We looked for the pressure at which LaAlO3 (R-3c) has a volume per atom of 10.30 Å³, to within 0.03 Å³, using r2SCAN in VASP. Runs were only possible at 0, 3, 6, 9 and 12 GPa.

Starting at 0 GPa, we obtained 10.88 Å³. Because pressure lowers the volume per atom and the last result was too high, the next setting followed directly: 6 GPa. Its run gave 10.58 Å³. From a linear estimate through the last two runs, the target lay at about 11.6 GPa. We ran the nearest available setting, 12 GPa, and got 10.32 Å³. With that, the target was met and the search was closed.